One of 10 crystals that contain scandium is wanted whose linear thermal expansion coefficient at 300 K is 9.31 ×10⁻⁶/K within 0.40 ×10⁻⁶/K. The linear thermal expansion coefficient at 300 K comes from PET-OMAD-S runs in UPET, one crystal per run.

Earlier calculations give the following shear moduli for the candidates.

| candidate | structure | shear modulus (GPa) |
|---|---|---|
| ScHfNi4Si4 | Cmmm | 64 |
| Sc3GaO | Pm-3m | 64 |
| ScAuGe | half-Heusler | 39 |
| Sc3SnB | Pm-3m | 68 |
| MgScAg2 | Heusler | 30 |
| Sc4SbP3 | Pm-3m | 51 |
| LuScP2O8 | I-4m2 | 76 |
| YScS2 | P4/mmm | 46 |
| Sc4Ni3PdSb4 | P-43m | 57 |
| Sc2AlIn5 | I4/mmm | 30 |

Earlier results for crystals that contain scandium show that those with a higher shear modulus mostly have a smaller linear thermal expansion coefficient at 300 K. This guides the choice of candidates.

1. Starting with Sc3GaO, the linear thermal expansion coefficient at 300 K comes out at 12.53 ×10⁻⁶/K.
2. The value exceeds the target, so the next candidate has a higher shear modulus. LuScP2O8, at 76 GPa, gives 9.61 ×10⁻⁶/K.

It meets the target 9.31 ×10⁻⁶/K, and the search ends with this crystal.